### Candidates among crystals that contain indium for a wanted band gap

I looked for a band gap of 1.36 eV, within 0.06 eV, among 12 crystals that contain indium. Each candidate was calculated in turn, using LAK in VASP 6.6.1. I didn't relax the structures with the method used here. They had been relaxed with r2SCAN beforehand.

The table lists the mean atomic mass of each candidate. These values were known beforehand.

```
candidate   structure  mean atomic mass (u)
In6Br5Cl         C2/m                    94
Nb2InC       P6_3/mmc                    78
GaInAu2O4        C2/m                    80
GaIn4As5          R3m                    90
AlGaInP3         P3m1                    51
AlInSbAs       Pmn2_1                    85
GaInSbAs       Pmc2_1                    95
In4AgAu        P4/mmm                   127
GaInN2           R-3m                    53
In6BSb7            R3                   111
GaIn3Te3Se       Immm                   109
In4GeSb2Te      I-42m                   113
```

I chose by mean atomic mass. In earlier results for crystals that contain indium, crystals with a higher mean atomic mass mostly have a smaller band gap.

First up was In4AgAu. The result was 0.00 eV. The value was too low, so the next candidate needed a lower mean atomic mass. Nb2InC has 78 u. Its result was 0.00 eV. Too low. Next was AlGaInP3, with a lower mean atomic mass of 51 u. The result was 1.98 eV. A straight line through the two latest results hits the target at a mean atomic mass of about 59 u. The best match left is GaInN2, at 53 u, and it gave 1.51 eV. The search came up empty after four runs. For a target of 1.36 eV, the results and the search rule say the mean atomic mass should lie between 53 u and 78 u. No untried candidate does. GaInN2 was the closest, at 1.51 eV.